At which share of Bi replaced by P does the lattice parameter c of Ca4BiSbO (I4mm) reach 15.725 Å, within 0.030 Å? revPBE+D3(BJ) calculations in CP2K 2026.2 are used to find out. Runs are restricted to 0, 33.3, 66.7 and 100 %, with no intermediate settings possible.

At 66.7 %, the first calculation yields 15.890 Å.

This is too high, and one run does not show which way to go. A second run at 33.3 % gives 16.066 Å.

The last two runs, joined by a straight line, point to about 98 %. At 100 %, the nearest setting available, the result is 15.731 Å.

The tolerance is met, and the search concludes.